The thickness of a film with (11-20) faces at which Ga2CO (R3m) has a mean nearest-neighbour distance of 1.9425 Å (tolerance 0.0007 Å) is determined from a series of SevenNet-l3i5 calculations with SevenNet 0.13.0. Calculations are available only at 4.9, 6.6, 8.2 and 9.9 Å.

At 4.9 Å, the calculation yields 1.9285 Å.

Run 1 was placed at a boundary setting and returned a value below the target. All remaining candidates lie on one side of it. The next run, at 8.2 Å, returned 1.9399 Å.

The value moved toward the target without reaching it, so the setting is taken further, to 9.9 Å. Result: 1.9426 Å.

The deviation from the target 1.9425 Å is within the tolerance, so the search stops here.

The table below gives every run in chronological order.

| thickness (Å) | mean nearest-neighbour distance (Å) |
|---|---|
| 4.9 | 1.9285 |
| 8.2 | 1.9399 |
| 9.9 | 1.9426 |